**Which of the crystals that contain magnesium has the wanted electronic permittivity**

The task is to find, among 16 crystals that contain magnesium, one whose electronic permittivity is 3.95 within 0.20. The electronic permittivity comes from PBEsol calculations in VASP, run for one candidate at a time. Earlier calculations already provide the band gap of all candidates:

<table>
<tr><th>candidate</th><th>band gap (eV)</th></tr>
<tr><td>MgZn2CdS4 (Cm)</td><td>1.91</td></tr>
<tr><td>MgZnFeH6 (F-43m)</td><td>1.92</td></tr>
<tr><td>SrMgMoPbO6 (I-4)</td><td>2.07</td></tr>
<tr><td>Mg2GeO4 (I-42d)</td><td>3.26</td></tr>
<tr><td>MgTe (NiAs type)</td><td>0.82</td></tr>
<tr><td>Mg5CdSe6 (P3m1)</td><td>1.74</td></tr>
<tr><td>MgZn5S6 (P3m1)</td><td>2.15</td></tr>
<tr><td>MgZn5Se6 (P3m1)</td><td>1.33</td></tr>
<tr><td>Mg4TeS3 (Cm)</td><td>1.82</td></tr>
<tr><td>MgSc4ZnO8 (F-43m)</td><td>3.54</td></tr>
<tr><td>Mg4AsBr4Cl (P-6)</td><td>1.85</td></tr>
<tr><td>MgZn5Te6 (Pmm2)</td><td>1.34</td></tr>
<tr><td>Ca2MgSe3 (P-3m1)</td><td>2.04</td></tr>
<tr><td>Mg2ZrTiO6 (P4mm)</td><td>2.85</td></tr>
<tr><td>Mg3ZnO4 (Pmm2)</td><td>1.79</td></tr>
<tr><td>Mg2Zn2CdTe5 (I-4m2)</td><td>1.33</td></tr>
</table>

In earlier results for crystals that contain magnesium, the band gap and the electronic permittivity mostly move in opposite directions. A larger band gap therefore points to a lower electronic permittivity, and that guides the choice.

The search begins with SrMgMoPbO6, which gives 6.13. Too high. The next candidate is Mg2ZrTiO6, whose band gap is larger at 2.85 eV, and it gives 4.01. The value is acceptably close to 3.95, which makes this crystal the answer.